The question here is which share of Ag replaced by Pt brings the lattice parameter b of Ag (C2/m) to 4.110 Å, within 0.003 Å. We answer it with PBE calculations in VASP. Results can be obtained for 0, 3.7, 6.25 and 12.5 % and nothing in between.

At 0 %, the first calculation comes out at 4.174 Å. The opening run sat at one end of the range of settings, and its value was too high. With only one direction left to explore, we move to 3.7 %, which produces 4.149 Å.

The linear estimate from the last two runs is about 9.5 %. The nearest setting to that is 12.5 %, and the run there gives 4.108 Å. That is within the tolerance, so the search ends here after three runs.

The table below lists every run described above, in the order in which they were made.

| share replaced (%) | b (Å) |
|---|---|
| 0 | 4.174 |
| 3.7 | 4.149 |
| 12.5 | 4.108 |